The question here is which of 11 crystals of space group P3m1 that contain sulfur has a lattice parameter a of 4.1755 Å, within 0.0200 Å. The lattice parameter a is calculated with PET-MAD-S 1.6 in UPET, one candidate at a time.

Before the search, we already know the mean atomic mass of each candidate, as listed below.

<table>
<tr><th>candidate</th><th>mean atomic mass (u)</th></tr>
<tr><td>MgZnCd2S4</td><td>55.3</td></tr>
<tr><td>Cd2PbSeS2</td><td>95.9</td></tr>
<tr><td>Mg2Hg4Se3S3</td><td>98.7</td></tr>
<tr><td>Zn8Se3S5</td><td>57.5</td></tr>
<tr><td>MgCd2S3</td><td>57.6</td></tr>
<tr><td>MgCd5Se3S3</td><td>76.6</td></tr>
<tr><td>Cd4TeSeS2</td><td>90.0</td></tr>
<tr><td>Mg2SeS</td><td>39.9</td></tr>
<tr><td>Mg2Cu4Se3S3</td><td>53.0</td></tr>
<tr><td>ZnCd2S3</td><td>64.4</td></tr>
<tr><td>Cd6SeS5</td><td>76.1</td></tr>
</table>

For crystals of space group P3m1 that contain sulfur, earlier results suggest that a higher mean atomic mass usually comes with a larger lattice parameter a, and the search follows this.

The search begins with Cd2PbSeS2, and the result is 4.2665 Å.

The value is too high, which points to a lower mean atomic mass. The next choice, MgCd5Se3S3 at 76.6 u, yields 4.2196 Å.

From a linear estimate based on the last two results, the target should lie at a mean atomic mass of roughly 58.5 u. We take MgCd2S3, whose mean atomic mass of 57.6 u is nearest, and get 4.1037 Å.

A straight line through the two latest results meets the target at a mean atomic mass of about 69.4 u, so the next candidate is ZnCd2S3, at 64.4 u. It yields 4.0259 Å.

This did not go as the rule of thumb suggested: ZnCd2S3 is further from the target. The mean atomic mass is only part of the picture, so we continue. Since the value falls short of the target, Cd6SeS5 was taken next because of its higher mean atomic mass of 76.1 u. The result is 4.1874 Å.

The search therefore ends with this crystal.